For Si5Ge (P3m1), which strain along [0001] under uniaxial stress brings the minimum direct gap to 1.24 eV, within 0.02 eV? We calculate it with PBE, using CP2K 2026.2. The available runs are at -2, -1, 0, +1 and +2 % only.

The first calculation is at 0 %, and it gives 1.19 eV.

The value falls short, but one run gives no direction. At −1 % we get 1.06 eV.

Wrong direction. We switch to +1 % on the other side and get 1.24 eV.

That lands within the tolerance around the target 1.24 eV, and we stop.